The question is which pressure brings the Fermi velocity of AuSbS2 (C2/m) to 8.19 ×10⁵ m/s, within 0.01 ×10⁵ m/s. Calculations with PBE in VASP answer it. Runs are possible only at 0, 0.5, 1 and 1.5 GPa.

The search starts at 0 GPa. The result is 7.90 ×10⁵ m/s. The first setting lay at the edge of the range. The resulting value was too low. The search could only continue in one direction. It continued with 0.5 GPa. The value there is 8.06 ×10⁵ m/s.

A straight line through the last two results points to roughly 0.91 GPa. The next run uses 1 GPa, the nearest setting. It yields 8.15 ×10⁵ m/s. The last step helped but fell short. At 1.5 GPa, further along, the result is 8.19 ×10⁵ m/s. This is close enough to 8.19 ×10⁵ m/s. The search is complete.